# Adjusting biaxial strain in the (0001) plane to reach a chosen mean nearest-neighbour distance in NaYSe2 (R-3m)

Calculations with PBEsol in Quantum ESPRESSO 7.5 were used to find the biaxial strain in the (0001) plane that brought the mean nearest-neighbour distance of NaYSe2 (R-3m) to 2.8677 Å, within 0.0010 Å. Only the settings -2.4, -1.6, -0.8 and 0 % were available for runs.

The first run, at -2.4 %, gave 2.8598 Å.
The value so far was too low. Since stretching a crystal usually moves its atoms apart, the next run used -0.8 %, on the side this pointed to, and gave 2.8761 Å.
From a straight line through the last two points, the target lay at about -1.62 %. At -1.6 %, the nearest available setting, the result was 2.8679 Å.
This result was close enough to the target of 2.8677 Å, within the tolerance, and the search was finished.